To find a crystal among 15 crystals that contain selenium with an effective hole mass of 0.713 mₑ, within 0.030 mₑ, the candidates were calculated one by one with PBE, using the unnamed plane-wave code. Before the search, the band gap of every candidate was available from earlier work, and these values were tabulated as follows.

| candidate | band gap (eV) |
|---|---|
| Zr3HfSe8 (I-42m) | 0.567 |
| Na2Nb2Se3O3 (R3) | 0.643 |
| AlGaIn2SeS5 (P1) | 0.462 |
| Hf4SeS7 (R3m) | 0.555 |
| Si4Se7S (C2) | 2.448 |
| Cd6Te2SeS3 (P31m) | 0.296 |
| LuCuSeS (I4_1md) | 0.902 |
| Na3SbSe2S2 (Fmm2) | 1.380 |
| ScTlTeSe (R3m) | 0.463 |
| ScBi3Se2O4 (Amm2) | 1.192 |
| Zn4Te2SeS (Cm) | 0.925 |
| Pb4Te2SeS (Fmmm) | 0.439 |
| Zn3Cd2Se2S3 (Cm) | 1.159 |
| Zn3Cd4HgSe8 (Cm) | 0.429 |
| Zn6Te2SeS3 (P31m) | 0.665 |

Earlier results for crystals that contain selenium showed that those with a larger band gap mostly had a larger effective hole mass, and this guided the choice of candidates.

1. The first candidate was Na2Nb2Se3O3, whose effective hole mass came out as 0.634 mₑ.
2. The value fell short of the target, and LuCuSeS, whose band gap of 0.902 eV was larger, was calculated next. It gave 0.716 mₑ.

The search therefore ended with this crystal, which came within the tolerance of the target.